Target: a density of states near the Fermi level of 1.130 states/eV per atom, within 0.040 states/eV per atom, among 12 crystals that contain lanthanum. Each candidate is calculated in turn with LDA in Quantum ESPRESSO. Below are the candidates with their volume per atom, obtained in earlier calculations.

```
candidate           volume per atom (Å³)
La2ScTiO6 (P4/mmm)                 12.18
LaIr2Si2 (I4/mmm)                  16.93
La3Pb (Cu3Au type)                 30.01
LaSc3B (Pm-3m)                     21.32
La2MnFeO6 (Fm-3m)                  10.79
LaZn5 (P6/mmm)                     16.65
Sr2LaHfO6 (Fm-3m)                  15.60
La3Si2 (P4/mbm)                    26.15
La3InN (Pm-3m)                     25.34
LaCu5 (P6/mmm)                     14.59
LaTl (CsCl type)                   29.09
LaH2 (fluorite)                    14.32
```

As earlier results for crystals that contain lanthanum show, a larger volume per atom usually means a higher density of states near the Fermi level. Candidates are chosen with this in mind.

The first candidate is La3Pb, and its density of states near the Fermi level comes out as 1.330 states/eV per atom. With the result too high, the search moves to La3Si2, whose volume per atom is 26.15 Å³, a smaller value. It yields 1.125 states/eV per atom. Target of 1.130 states/eV per atom met. This crystal is the one the search was after.